Locating a prescribed mean nearest-neighbour distance within crystals that contain cadmium

The aim is to find, among 15 crystals that contain cadmium, one with a mean nearest-neighbour distance of 2.619 Å, within 0.020 Å. Candidates are calculated one after the other with PET-MAD-S 1.6 in UPET.

Candidates, with their mean atomic mass as already known:

```
candidate       structure  mean atomic mass (u)
HgCdSe2            Pmn2_1                 117.7
AlGa2Cd3Bi3Te3         Cc                 126.1
Cd2SnF6            I4/mmm                  50.8
MgCd4Se5            I-4m2                  86.9
HfAl2CdO6           P-3m1                  44.1
Zn3CdTeSe2S          Pmm2                  78.3
GaInCdS4             Ama2                  60.7
Mg2CdBi2            P-3m1                 115.8
Zn3CdTe4            P-43m                 102.4
ZnCd3Te4             Cmmm                 114.1
RbYCdAs2           Cmc2_1                  87.3
CdPbP2                R3m                  95.4
CdHg3Te3S            Pmm2                 141.1
Cd5Te2SeS2            R3m                  96.0
Cd10TeSe8S             Cm                  95.8
```

The choice of the next candidate follows a trend from earlier results for crystals that contain cadmium: where the mean atomic mass is higher, the mean nearest-neighbour distance is mostly larger as well.

The calculation for Cd2SnF6 comes first and yields 2.364 Å. The value is too low. The candidate Zn3CdTeSe2S has a higher mean atomic mass, 78.3 u, and its result is 2.445 Å. By a linear estimate, the target corresponds to a mean atomic mass of about 137.4 u. Among the remaining crystals, CdHg3Te3S at 141.1 u is closest. It gives 2.709 Å. A straight line through the two latest results gives a mean atomic mass of about 119.7 u. HgCdSe2 comes nearest with 117.7 u, and its result is 2.660 Å. A straight line through the last two results puts the target at a mean atomic mass of about 98.1 u. Of the remaining candidates, Cd5Te2SeS2 comes nearest (96.0 u) and gives 2.628 Å. The search ends with this crystal.